The question is which of 14 crystals of space group P321 reaches a density of 5.1 g/cm³, within 0.3 g/cm³. Candidates are calculated one after another using PBEsol in VASP 6.6.1. For guidance, the known mean atomic mass of all candidates:

| candidate | mean atomic mass (u) |
|---|---|
| Rb3Sb2Cl9 | 58.50 |
| HfSnO2 | 82.30 |
| Ta5NbMn2S12 | 74.61 |
| Na2LiF6 | 18.55 |
| NbVN2 | 42.97 |
| Co3Ni3N2 | 47.61 |
| Si2GeSnO8 | 31.29 |
| Ba3VGa3Si2O14 | 41.40 |
| ZrHfO2 | 75.43 |
| Si3SnC2 | 37.83 |
| TaNbN2 | 75.47 |
| LiAu2H6 | 45.21 |
| Na2TeO3 | 36.93 |
| HfTiO2 | 64.59 |

Guide for the choice: in earlier results for crystals of space group P321, mean atomic mass and density mostly rise together, a higher mean atomic mass with a higher density. Na2LiF6 is calculated first and gives 2.7 g/cm³. That is below the target, so the next candidate should have a higher mean atomic mass: Na2TeO3, whose mean atomic mass is 36.93 u. It gives 4.0 g/cm³. The last two results give a linear estimate of about 52.48 u for the mean atomic mass. Among the remaining crystals Co3Ni3N2 is closest, at 47.61 u. It gives 8.5 g/cm³. Following a straight line through the last two results, a mean atomic mass of about 39.54 u should fit. Si3SnC2, with 37.83 u, is the nearest remaining and gives 4.3 g/cm³. A straight line through the last two results puts the target at a mean atomic mass of about 39.69 u. Of those left, Ba3VGa3Si2O14 comes nearest (41.40 u) and gives 5.0 g/cm³. That matches the target of 5.1 g/cm³ within the tolerance. Search done after five runs.